Tuning the density of states near the Fermi level of La3Ni2B2N3 (I4/mmm) by biaxial strain in the (001) plane

At which biaxial strain in the (001) plane does the density of states near the Fermi level of La3Ni2B2N3 (I4/mmm) reach 0.355 states/eV per atom, within 0.005 states/eV per atom? We answer this with calculations using PBEsol in VASP. Only the following settings can be used in a run: -2.4, -1.2, 0, +1.2 and +2.4 %.

The first setting tried is 0 %, which gives 0.374 states/eV per atom. This is too high. One run does not show which direction to go, so a second run is made at -1.2 %. It gives 0.404 states/eV per atom. A straight line through the last two runs reaches the target at about +0.8 %. The nearest available setting is +1.2 %, and it gives 0.352 states/eV per atom. This result is within the tolerance, and the search ends after three runs.